# Which of the crystals of three elements has the wanted minimum direct gap

From 12 crystals of three elements, find one with a minimum direct gap of 5.585 eV, to within 0.200 eV. Candidates are calculated singly with r2SCAN+D3(BJ) in GPAW 26.7.0. Given data: the formation energy of every candidate, taken from earlier calculations.

| candidate | structure | formation energy (eV/atom) |
|---|---|---|
| Hf2TiS6 | P-3m1 | −1.7789 |
| In4Se3S | Pm | −0.6909 |
| ZrHf2S6 | P-3m1 | −1.8997 |
| Sb4Se3S3 | Pmn2_1 | −0.3354 |
| In2SeS | Cm | −0.7015 |
| GeSnSe4 | P2/m | −0.2937 |
| KMgF3 | cubic perovskite | −3.6089 |
| Sn3Se4S2 | P-1 | −0.4958 |
| Ga3As2P | I-4m2 | −0.4574 |
| Mg3ICl5 | P31m | −2.0794 |
| B2AsN | Cmm2 | 0.0401 |
| Hf2Se3S | P3m1 | −1.6452 |

For crystals of three elements, earlier results suggest that a higher formation energy mostly comes with a smaller minimum direct gap. The candidates are picked with this in mind.

1. For B2AsN, the first candidate, the calculation gives 0.642 eV.
2. To bring the value up, ZrHf2S6 is taken next, since its formation energy is lower (−1.8997 eV/atom). The result is 1.824 eV.
3. Too low. Next is KMgF3, chosen for its lower formation energy of −3.6089 eV/atom, and it gives 8.716 eV.
4. Too high. Next is Mg3ICl5, chosen for its higher formation energy of −2.0794 eV/atom, and it gives 5.593 eV.

The calculation for Mg3ICl5 gives 5.593 eV, which meets the target. In total, four runs were made.